## Selecting niobium-doped crystals that contain oxygen by change in volume per atom

Calculations with PBEsol in GPAW 26.7.0, done one candidate at a time, are used to find which of 8 niobium-doped crystals that contain oxygen has a change in volume per atom of -0.40 % within 0.10 %. Below, the distance to the site's neighbours of each candidate is given as found in earlier calculations.

```
candidate  crystal structure                      defect  mean distance to neighbours (Å)
W3MoO12                 Pmm2  Nb-doped, cell of 32 atoms                           1.9214
WMoO6                   P4mm  Nb-doped, cell of 32 atoms                           1.9181
ZrHf2TiO8                 Pm  Nb-doped, cell of 24 atoms                           2.0781
Ta2O5                   Pbam  Nb-doped, cell of 28 atoms                           1.9160
TiSi2O6                   C2  Nb-doped, cell of 36 atoms                           1.8922
TiO2                P4_2/mnm  Nb-doped, cell of 24 atoms                           1.9783
ScTa2AlO8               Imm2  Nb-doped, cell of 36 atoms                           1.9907
TeSO6                    R-3  Nb-doped, cell of 32 atoms                           1.9589
```

In earlier results for niobium-doped crystals that contain oxygen, crystals whose distance to the site's neighbours is larger mostly had a smaller change in volume per atom. The search follows this rule within the family.

For Nb-doped TeSO6, the first candidate, the calculation gives 2.14 %.

Since the result exceeds the target, Nb-doped ZrHf2TiO8 follows, its distance to the site's neighbours being larger at 2.0781 Å. The result is -0.69 %.

Since the result falls short of the target, Nb-doped ScTa2AlO8 follows, its distance to the site's neighbours being smaller at 1.9907 Å. The result is -0.12 %.

No match was found. Judging by the results gathered and the rule used to steer the search, the expected distance to the site's neighbours lies between 1.9907 Å and 2.0781 Å, but none of the candidates not yet tried falls within it. Of the crystals computed, Nb-doped ScTa2AlO8 came closest, at -0.12 %.